Among 12 crystals that contain gold, we look for a maximum atomic spin moment of 3.91 μB within 0.10 μB, computing each candidate with PBE in FLEUR MaX-R8.1. A relaxation with PBEsol precedes these calculations and fixes the structures. The table below lists the density of states near the Fermi level of each candidate from earlier calculations.

| candidate | structure | DOS within 0.2 eV of the Fermi level (states/eV per atom) |
|---|---|---|
| TiAg2Au | P4/mmm | 0.700 |
| ErCoAuB2 | I-4m2 | 3.277 |
| BaMnAu2 | P4/mmm | 0.652 |
| CoAu | R-3m | 1.217 |
| InCoAu | P6_3/mmc | 0.962 |
| NiAu | R-3m | 1.219 |
| TiAu | WC type | 1.056 |
| CoAu3 | Cu3Au type | 1.084 |
| LaMnAu2 | P4/mmm | 0.648 |
| ZnCo3Au3Pd | P4mm | 0.976 |
| Gd2AuSn4 | P-4m2 | 0.513 |
| FeNi2Au | Pmma | 0.943 |

Among crystals that contain gold, a higher density of states near the Fermi level has mostly gone together with a smaller maximum atomic spin moment in earlier results, and the search makes use of this.

Candidate one is TiAu, which yields 0.48 μB.

To raise the result, we pick Gd2AuSn4, whose density of states near the Fermi level is lower at 0.513 states/eV per atom. The calculation gives 6.96 μB.

From a linear estimate through the last two points, the target lies at a density of states near the Fermi level of about 0.769 states/eV per atom. TiAg2Au, at 0.700 states/eV per atom, comes closest and returns 0.73 μB.

The last two results define a line that meets the target at a density of states near the Fermi level of roughly 0.605 states/eV per atom. We choose LaMnAu2, with 0.648 states/eV per atom, and get 3.95 μB.

That is within the tolerance, so the search has found its crystal.